# Search over share of B replaced by Al for a target density of BN (zinc blende)

This section finds the share of B replaced by Al giving BN (zinc blende) a density of 3.224 g/cm³, within 0.010 g/cm³, using PET-OMat-S calculations in UPET. The permitted settings are 0, 25, 50, 75 and 100 %. No other values can be requested.

Starting value: 3.192 g/cm³ at 100 %. After the first run, at a boundary setting, the value fell short of the target. The search continues on the one remaining side with 75 %, which yields 3.265 g/cm³. No setting reaches the target. 75 % and 100 % are neighbouring settings whose results bracket 3.224 g/cm³, but neither lies within the tolerance. The closest is 100 %, with 3.192 g/cm³. Linear interpolation between the two results reaches 3.224 g/cm³ at about 89 %.